Which of 9 crystals that contain cadmium has a band gap of 3.42 eV, within 0.10 eV? Candidates are calculated one after another with GLLB-SC in GPAW 26.7.0. The crystal structures had been relaxed with PBEsol before these calculations.

Known values of mean atomic mass for all candidates are listed below.

```
candidate   structure  mean atomic mass (u)
ZnCd3Te4           Cm                   114
Cd2HgF6          C2/c                    60
In2CdSe4        I-42m                    94
ZnCd3S4            Cm                    66
Mg3CdO4            Cm                    31
ZnCd3Se4           Cm                    90
CdSnO3            R-3                    56
Cd6HgPbSe8         Pm                   107
Na2CdSnSe4       C2/m                    74
```

Among crystals that contain cadmium, a higher mean atomic mass has mostly gone with a smaller band gap in earlier results, and the search uses this to choose. For ZnCd3S4, the first candidate, the calculation gives 2.61 eV. The value is below the target. A candidate with a lower mean atomic mass, CdSnO3 at 56 u, gives 2.94 eV. Since the result falls short of the target, Mg3CdO4 follows, its mean atomic mass being lower at 31 u. The result is 3.45 eV. The search ends here, since this crystal meets the target of 3.42 eV.